The aim is to find, among 14 films that contain lead, one with an electron affinity of 2.831 eV within 0.060 eV. Candidates are calculated one by one using PBE in GPAW 26.7.0.

The band gap of each candidate is known from earlier calculations and is listed below.

| candidate | crystal structure | film | band gap (eV) |
|---|---|---|---|
| SnPb2SeS2(010) | Cm | 4.3 Å | 1.429 |
| PbSb2O6(11-20) | P-31m | 5.4 Å | 2.528 |
| ZrTiPb2O6(010) | Amm2 | 16.1 Å | 2.450 |
| LiPbIO(010) | C2/m | 10.1 Å | 2.636 |
| SrPbCl4(11-20) | R-3m | 5.0 Å | 4.061 |
| CaPbB4C4(100) | I422 | 5.4 Å | 0.747 |
| ZnPbSeS(10-10) | P6_3mc | 10.2 Å | 1.293 |
| K2Si2Pb2O7(10-10) | P-3 | 9.9 Å | 3.151 |
| Pb5TeS4(100) | C2/m | 12.4 Å | 0.784 |
| Pb4TeS3(100) | C2/m | 7.1 Å | 0.444 |
| Ge2SnPb(11-20) | R3m | 4.5 Å | 0.272 |
| PbClF(11-20) | P6_3/mmc | 4.3 Å | 3.813 |
| Pb5Se4S(100) | Immm | 8.7 Å | 1.109 |
| SnPbSe2(100) | P4/nmm | 4.3 Å | 1.294 |

The search draws on a trend seen in earlier results for films that contain lead, where a larger band gap mostly comes with a smaller electron affinity. We begin with Pb4TeS3(100), which gives 4.784 eV. Too high. The next choice is K2Si2Pb2O7(10-10), whose band gap of 3.151 eV is larger, and it yields 1.403 eV. A linear estimate from the last two results suggests a band gap of roughly 2.008 eV. The nearest remaining candidate is ZrTiPb2O6(010), at 2.450 eV, which yields 2.861 eV. At 2.861 eV, the value for ZrTiPb2O6(010) is within tolerance, completing the search after three runs.